The target is a substitution energy of 4.1 eV, with a tolerance of 0.3 eV. There are 12 lead-doped crystals to choose from. We calculate them one at a time, with PET-MAD-S 1.6+D3(BJ) in UPET 0.3.1.

The next table shows one known value per candidate. It is the distance to the site's neighbours, taken from earlier calculations.

```
candidate    crystal structure                      defect  mean distance to neighbours (Å)
Al8Se7S                     Cm  Pb-doped, cell of 32 atoms                             2.73
RuSb2                     Pnnm  Pb-doped, cell of 24 atoms                             2.91
Ga3InAs4                 P-43m  Pb-doped, cell of 32 atoms                             2.66
Sc3AlN4                   R-3m  Pb-doped, cell of 32 atoms                             2.29
YNbO4                     P2/c  Pb-doped, cell of 24 atoms                             2.39
GaIn4Sb3As2                 Cm  Pb-doped, cell of 30 atoms                             2.85
Al3GaSb3As                 R3m  Pb-doped, cell of 32 atoms                             2.85
ScAl3C3               P6_3/mmc  Pb-doped, cell of 56 atoms                             2.23
GaCuTe2                  I-42d  Pb-doped, cell of 32 atoms                             2.95
Cu3PSe4                 Pmn2_1  Pb-doped, cell of 32 atoms                             2.90
CuAuO                     Cmme  Pb-doped, cell of 24 atoms                             2.39
Ga3AgAs2Se2              P-4m2  Pb-doped, cell of 32 atoms                             2.76
```

Earlier work on lead-doped crystals gives us a hint. If the distance to the site's neighbours is larger, the substitution energy is mostly lower. We follow this hint when choosing.

We start with Pb-doped CuAuO. The calculation gives −1.0 eV. This falls short of the target. Next we look for a smaller distance to the site's neighbours. We take Pb-doped ScAl3C3, whose distance to the site's neighbours is 2.23 Å. It yields 4.1 eV. Here we have found the crystal we were looking for. No more candidates need checking.